To find which of 9 crystals of two elements reaches a minimum direct gap of 0.335 eV (within 0.060 eV), I calculated candidates one after the other using WC in GPAW. Relaxation of the structures was done earlier, with PBE. For guidance I had the mean atomic mass of all candidates already, as in this table.

| candidate | mean atomic mass (u) |
|---|---|
| Pb2O3 (P2_1/c) | 92.5 |
| PbSe (rock salt) | 143.1 |
| PbS (rock salt) | 119.6 |
| ZnO (wurtzite) | 40.7 |
| BiS2 (C2/m) | 91.0 |
| BP (zinc blende) | 20.9 |
| Si5Ge3 (Pm) | 44.8 |
| InSe (Pnnm) | 96.9 |
| GaN (wurtzite) | 41.9 |

Among crystals of two elements, a higher mean atomic mass has mostly gone with a smaller minimum direct gap in earlier results. That steered which candidate I picked next.

I started with BiS2, which gave 1.199 eV. Since the result was too high, I moved to a crystal with a higher mean atomic mass, PbS (119.6 u), and got 0.415 eV. That is too high, so the next candidate needed a higher mean atomic mass: PbSe, with 143.1 u. It gave 0.295 eV. That matches the target of 0.335 eV, so the search among the crystals ended here after three runs.